### A crystal with a given net spin moment per atom among crystals that contain phosphorus

Which of 10 crystals that contain phosphorus has a net spin moment per atom of 0.65 μB, within 0.04 μB? The net spin moment per atom is calculated one candidate at a time with PBEsol in the unnamed code. The mean nearest-neighbour distance of each candidate is known from earlier calculations:

```
candidate   structure  mean nearest-neighbour distance (Å)
Na4Cr4As3P       Pmm2                               2.5960
MnRhB2P2           Pm                               2.0694
Mn2PtRuP2      Pmn2_1                               2.3210
CaMnPBr        P4/mmm                               2.6495
Eu3Zn6As5P       P31m                               2.5744
Mn2P2O7          C2/m                               1.6420
VP2O7          P2_1/c                               1.5632
ScMnNi2P2      Pmc2_1                               2.3237
Cr5P4I4          P3m1                               2.4487
MoP2             Pa-3                               2.3088
```

Earlier results for crystals that contain phosphorus show that those with a larger mean nearest-neighbour distance mostly have a larger net spin moment per atom. This guides the choice.

We start with Cr5P4I4, which gives 0.97 μB.

The result exceeds the target. We move to MnRhB2P2, with a smaller mean nearest-neighbour distance of 2.0694 Å, and get 0.32 μB.

A straight line through the last two results puts the target at a mean nearest-neighbour distance of about 2.2620 Å. Of those left, MoP2 is nearest, with 2.3088 Å. It gives 0.63 μB.

MoP2 satisfies the target with 0.63 μB. The search ends after three runs.